For KCdCO3F (P-6m2), the pressure is to be found at which the density equals 3.985 g/cm³ to within 0.010 g/cm³. The question is answered by calculations with r2SCAN, using VASP. No settings other than 0, 1.5, 3 and 6 GPa were considered in the calculations.

The first run, at 6 GPa, gives 4.192 g/cm³. The next run used 1.5 GPa, which gave 3.984 g/cm³. This setting was chosen on the side indicated by physics, since pressure raises the density and the preceding value was too high. The target 3.985 g/cm³ is thereby reached within the tolerance, and no further runs were made.